**The biaxial strain in its plane that gives Mg2SnBr6 (single layer) a chosen ionisation energy**

At what biaxial strain in its plane does the ionisation energy of Mg2SnBr6 (single layer) come to 6.731 eV, within a tolerance of 0.020 eV? Calculations with HSE06@PBE in GPAW are used to find out. All structures were first relaxed with PBE, and the properties were then calculated on those geometries. For this question the available runs cover -3, -1.5, 0, +1.5 and +3 % only.

A first calculation at +3 % returns 7.146 eV. Too high at the extreme setting, so the next run moves inward. At 0 % the result is 6.940 eV. Taking a straight line through the previous two runs, the target falls at about -3.0 %, and the closest setting that can be used, -3 %, produces 6.734 eV. The result lies within the allowed deviation from the target, so the search ends after three runs.